### Which shear strain between [100] and [001] gives Al2Rh (P4/mmm) the wanted mean nearest-neighbour distance

The mean nearest-neighbour distance of Al2Rh (P4/mmm) depends on the shear strain between [100] and [001]. Which shear strain between [100] and [001] gives 2.54 Å, within 0.01 Å? PBE calculations in CP2K are used to find out. Runs are available only at 0, +2.25, +4.5 and +6.75 %.

The search starts at +4.5 %. The result is 2.52 Å. That is too low. One run does not show which way to go. A second run is made at +6.75 %. It gives 2.50 Å. A straight line through the two latest runs meets the target at about +2.2 %. At +2.25 %, the nearest setting, the run gives 2.54 Å. This meets the target of 2.54 Å. No further runs.